### A target maximum zone-centre phonon frequency without LO shift among crystals of two elements

Among 9 crystals of two elements, the aim is to find one with a maximum zone-centre phonon frequency without LO shift of 281 cm⁻¹, within 20 cm⁻¹. The maximum zone-centre phonon frequency without LO shift is calculated with vdW-DF-cx in VASP 6.6.1, one candidate at a time.

The volume per atom of every candidate is known from earlier calculations. The following table collects these values.

```
candidate   structure  volume per atom (Å³)
WSe2         P6_3/mmc                20.198
VN            WC type                 8.408
SiGe         wurtzite                21.715
NbMo        CsCl type                16.477
Ti3Cu      Cu3Au type                15.129
BN           P6_3/mmc                 8.822
AlRu        CsCl type                13.265
MnB2           P6/mmm                 7.454
Ti3Au      Cu3Au type                16.282
```

Earlier results for crystals of two elements show that the volume per atom and the maximum zone-centre phonon frequency without LO shift mostly move in opposite directions. This trend guides the choice of candidates.

1. First, VN is examined. Its maximum zone-centre phonon frequency without LO shift is 608 cm⁻¹.
2. Too high a value calls for a larger volume per atom. The candidate Ti3Cu, with 15.129 Å³, is calculated next and gives 272 cm⁻¹.

This crystal meets the target of 281 cm⁻¹ within the tolerance. Two runs were needed in total.